# Screening of bismuth-doped crystals for a target substitution energy

Which of 13 bismuth-doped crystals has a substitution energy of 1.20 eV, within 0.20 eV? Candidates are calculated one after another with MACE-MPA-0+D3(BJ), run in MACE 0.3.16.

Earlier calculations give the following values of distance to the site's neighbours for the candidates.

```
candidate   crystal structure                             defect  mean distance to neighbours (Å)
Sb2S3                    C2/m         Bi-doped, cell of 30 atoms                            3.009
ZnTe                 wurtzite         Bi-doped, cell of 36 atoms                            2.670
Sb2Te2S                    P1         Bi-doped, cell of 30 atoms                            2.794
ZrSiGe2O8                C2/m         Bi-doped, cell of 48 atoms                            2.149
Ga2Se3                 I4_1md         Bi-doped, cell of 40 atoms                            2.775
MgGa2O4                spinel         Bi-doped, cell of 28 atoms                            2.194
SnC               zinc blende         Bi-doped, cell of 32 atoms                            2.318
GaInTeSe                 P3m1         Bi-doped, cell of 32 atoms                            2.870
In6TeSe3S2                  –  Bi-doped, sheet, cell of 36 atoms                            2.878
Ga3InTeSe3               P3m1         Bi-doped, cell of 32 atoms                            2.688
SiGeO4                 C222_1         Bi-doped, cell of 24 atoms                            2.132
WTeS                    P-6m2         Bi-doped, cell of 24 atoms                            2.867
MgSe                 wurtzite         Bi-doped, cell of 48 atoms                            2.858
```

Among bismuth-doped crystals, a larger distance to the site's neighbours has mostly gone with a lower substitution energy in earlier results. The choice is guided by this.

The search starts with Bi-doped Sb2Te2S, for which a substitution energy of -0.19 eV is obtained.

Too low. Next comes Bi-doped ZnTe, whose distance to the site's neighbours is smaller (2.670 Å). Result: 1.62 eV.

The last two results, joined by a straight line, point to a distance to the site's neighbours of about 2.699 Å. Nearest among those left is Bi-doped Ga3InTeSe3 (2.688 Å), which gives 1.13 eV.

With this, a crystal matching the target of 1.20 eV is identified. The search ends here.